Calculations with r2SCAN+D3(BJ) in the unnamed code, carried out for one candidate at a time, are used to find which of 11 films that contain silicon has an ionisation energy of 4.6 eV within 0.1 eV. Values of band gap for the candidates, obtained in earlier calculations, are collected in the table below.

```json
[
  {"candidate": "Si3N4(0001)", "crystal structure": "P6_3/m", "film": "4.4 Å", "band gap (eV)": 1.690},
  {"candidate": "SiC(100)", "crystal structure": "C2/m", "film": "14.9 Å", "band gap (eV)": 0.734},
  {"candidate": "SiO2(100)", "crystal structure": "rutile", "film": "8.4 Å", "band gap (eV)": 5.659},
  {"candidate": "Si6P2N4O3(010)", "crystal structure": "–", "film": "8 Å, P at the surface", "band gap (eV)": 1.940},
  {"candidate": "SiGeSnN4(010)", "crystal structure": "P2_1/m", "film": "7.8 Å", "band gap (eV)": 0.480},
  {"candidate": "Si5S2O8(10-10)", "crystal structure": "–", "film": "7 Å, S at the surface", "band gap (eV)": 1.823},
  {"candidate": "Si2N2O(010)", "crystal structure": "–", "film": "8 Å, N at the surface", "band gap (eV)": 3.584},
  {"candidate": "Si6As2N4O3(010)", "crystal structure": "–", "film": "8 Å, As at the surface", "band gap (eV)": 1.308},
  {"candidate": "Ga2SiGeO7(010)", "crystal structure": "Cm", "film": "12.2 Å", "band gap (eV)": 2.963},
  {"candidate": "Zn2SiO4(010)", "crystal structure": "Pbam", "film": "4.7 Å", "band gap (eV)": 2.155},
  {"candidate": "SiSn(10-10)", "crystal structure": "wurtzite", "film": "11.0 Å, H-capped", "band gap (eV)": 1.010}
]
```

The choice of candidates rests on a trend seen in earlier results for films that contain silicon, where a larger band gap mostly comes with a higher ionisation energy.

For the first candidate, Si2N2O(010), the calculation gives 6.8 eV.

Since the result is too high, Si6As2N4O3(010) is chosen next for its smaller band gap (1.308 eV). Its calculation yields 5.2 eV.

A result above the target calls for a crystal with a smaller band gap. The next candidate, SiC(100) (0.734 eV), gives 4.2 eV.

The last two results, taken on a straight line, point to a band gap of about 0.964 eV. The closest remaining crystal, SiSn(10-10) with 1.010 eV, gives 4.6 eV.

This crystal is therefore the one sought, and the search ends.